Which of 11 films that contain phosphorus has an ionisation energy of 3.872 eV, to within 0.040 eV? We calculate the ionisation energy with PBEsol in GPAW, one candidate at a time. The atomic positions and cell shapes come from an earlier relaxation with PBE.

For each candidate, the table lists the band gap from earlier calculations.

```json
[
  {"candidate": "Al2AsP(11-20)", "crystal structure": "P3m1", "film": "6.0 Å", "band gap (eV)": 1.058},
  {"candidate": "In3SbAsP(100)", "crystal structure": "Imm2", "film": "11.1 Å", "band gap (eV)": 0.446},
  {"candidate": "In2SbP(110)", "crystal structure": "–", "film": "9 Å, P at the surface", "band gap (eV)": 0.444},
  {"candidate": "AlGa4P5(100)", "crystal structure": "Imm2", "film": "5.8 Å", "band gap (eV)": 0.469},
  {"candidate": "LiMgP(10-10)", "crystal structure": "P-62m", "film": "17.0 Å", "band gap (eV)": 0.362},
  {"candidate": "GaP(110)", "crystal structure": "–", "film": "12 Å, P at the surface", "band gap (eV)": 1.128},
  {"candidate": "AlGaIn2P4(11-20)", "crystal structure": "P3m1", "film": "10.1 Å", "band gap (eV)": 1.513},
  {"candidate": "Al4GaP5(100)", "crystal structure": "I-4", "film": "4.4 Å", "band gap (eV)": 0.725},
  {"candidate": "Ga3InP4(11-20)", "crystal structure": "P3m1", "film": "9.9 Å", "band gap (eV)": 1.499},
  {"candidate": "SrZnCdP2(0001)", "crystal structure": "–", "film": "15 Å, Zn at the surface", "band gap (eV)": 0.414},
  {"candidate": "Ga5SbP4(100)", "crystal structure": "Imm2", "film": "8.0 Å", "band gap (eV)": 1.122}
]
```

We let earlier results for films that contain phosphorus guide the choice. In those, a larger band gap mostly came with a higher ionisation energy.

The search opens with Al4GaP5(100). Its ionisation energy is 5.605 eV. Too high, then, and so the next candidate should have a smaller band gap. We take SrZnCdP2(0001) (0.414 eV) and find 4.995 eV. Since we are above the target, we choose a crystal with a smaller band gap. LiMgP(10-10), at 0.362 eV, gives 3.872 eV. This is the crystal we were looking for, and the search ends here after three runs.